# Search over share of Pb replaced by Sn for a chosen volume per atom of Pb3SeS2 (I4/mmm)

Calculations with PBEsol in VASP 6.6.1 were used to find at which share of Pb replaced by Sn the volume per atom of Pb3SeS2 (I4/mmm) came to 25.799 Å³, within 0.200 Å³. The runs were restricted to the following settings: 0, 16.7, 66.7, 83.3 and 100 %.

The search began at 66.7 %, where the calculation gave 25.225 Å³. Because the value was too low and the direction of change was not yet known, 83.3 % was tried next, with a result of 24.912 Å³.

From the last two runs, a linear estimate placed the target at roughly 36 %. The nearest setting available was 16.7 %, which gave 26.230 Å³. The search ended without a matching setting. Between 16.7 % and 66.7 %, which were adjacent, the results bracketed 25.799 Å³ without either lying within the tolerance. The nearest value, 26.230 Å³, belonged to 16.7 %. A straight line through both results crossed 25.799 Å³ near 38 %.